At which biaxial strain in the (11-20) plane does the volume per atom of ZnHgSeS (P3m1) reach 23.994 Å³, within 0.020 Å³? This was determined by PBEsol calculations in VASP 6.6.1. Results can be obtained at -1, -0.5, 0, +0.5 and +1 %, but not at intermediate or further settings.

A first calculation at 0 % gives a value of 23.784 Å³.

So far the value is too low. It is known that stretching a crystal usually gives it more volume. The search therefore continues with +0.5 %, and the result is 23.891 Å³.

From a linear estimate based on the last two runs, about +0.98 % is expected to give the target. The calculation is therefore run at +1 % and returns 24.003 Å³.

The result is within the tolerance, so no further runs are needed. The search required three runs in total.

The runs described above are listed below in the order in which they were carried out.

```
strain (%)  volume per atom (Å³)
0                         23.784
0.5                       23.891
1                         24.003
```